Search over biaxial strain in the (001) plane for a target in-plane stress of WO3 (ReO3 type)

Calculations with VASP at the AM05 level are used to find the biaxial strain in the (001) plane at which WO3 (ReO3 type) has an in-plane stress of 6.316 GPa ± 0.700 GPa. Calculations are available only at -1, -0.5, +0.5 and +1 %.

The search starts at +0.5 %, which gives 3.362 GPa. The current value is too low. Since more stretching needs more tensile stress, the next setting is +1 %, which gives 6.526 GPa. This is within the tolerance, and the search ends.